Which pressure gives C (diamond) a mean nearest-neighbour distance of 1.5249 Å, within 0.0005 Å? Calculations with GFN1-xTB in tblite 0.8.0 settle this. We can run the calculations only at 0, 3, 6, 9 and 12 GPa.

Our first run uses 0 GPa and returns 1.5348 Å. So far the result is too high. We know that pressure usually brings the atoms closer together, so the next run uses 3 GPa and gives 1.5320 Å. A straight line through the last two points meets the target at roughly 10.6 GPa. At 12 GPa, the nearest setting, we get 1.5237 Å. The runs at 3 GPa and 12 GPa enclose the target, so we pick 9 GPa between them and obtain 1.5264 Å. Between 9 GPa and 12 GPa there is no further setting to try, and neither result falls within the tolerance of the target. The best we have is 12 GPa, which gives 1.5237 Å. Interpolating linearly, 1.5249 Å would lie at about 10.7 GPa.